## The strain along [0001] under uniaxial stress at which AuPt (WC type) reaches a target mean nearest-neighbour distance

At which strain along [0001] under uniaxial stress does the mean nearest-neighbour distance of AuPt (WC type) come to 2.804 Å, within 0.001 Å? We determine this with PBEsol in SIESTA 5.4.2. Calculations are possible at -1, -0.5, 0, +0.5 and +1 % and at no intermediate or further settings.

At 0 %, the first run yields 2.796 Å. Since the result is too low and one run does not fix the direction, a second run follows at -0.5 %. It gives 2.800 Å. The last two runs, joined by a straight line, point to about -1.00 %. At -1 %, the nearest available setting, the result is 2.804 Å. With this value inside the tolerance, no further run is needed.